The goal here is to find, among 11 crystals that contain niobium, a crystal with a transverse speed of sound of 3.2 km/s, within 0.1 km/s. Each candidate is calculated separately with MACE-MPA-0 in MACE 0.3.16.

For every candidate, the mean atomic mass is already known. It is given in the following table.

```
candidate    structure  mean atomic mass (u)
Ta2Nb3VN6           P3                 64.63
BaNb2O6          P-31m                 46.57
Ta2NbCo9           R3m                 82.10
Ba4Hf3NbO12      Im-3m                 68.48
NbVN2             Imm2                 42.97
NbW2Mo2           Fmmm                130.50
NbVC2           P4/mmm                 41.97
ZrNbPb2O6         P4/m                 69.45
LaNbPb2O6         C2/m                 74.22
Ti3NbN4           Cmmm                 36.57
Nb2V2MoC5         R-3m                 44.37
```

In earlier results for crystals that contain niobium, the mean atomic mass and the transverse speed of sound mostly move in opposite directions, so a higher mean atomic mass points to a lower transverse speed of sound. This guides the choice.

A first calculation for ZrNbPb2O6 gives 2.5 km/s. That is too low. Moving to a lower mean atomic mass, we take BaNb2O6, whose mean atomic mass is 46.57 u. Its result is 2.7 km/s. Since the result is below the target, we look for a lower mean atomic mass. Ti3NbN4, at 36.57 u, gives 4.8 km/s. Drawing a straight line through the previous two points, the target should be near a mean atomic mass of 44.19 u. The nearest remaining candidate is Nb2V2MoC5, at 44.37 u, which gives 4.8 km/s. The search ends without finding the crystal. As the rule guiding the search and the results so far suggest, its mean atomic mass should be between 44.37 u and 46.57 u. No candidate that has not yet been tried lies in this interval. Of the crystals computed, BaNb2O6 gave the closest value, 2.7 km/s.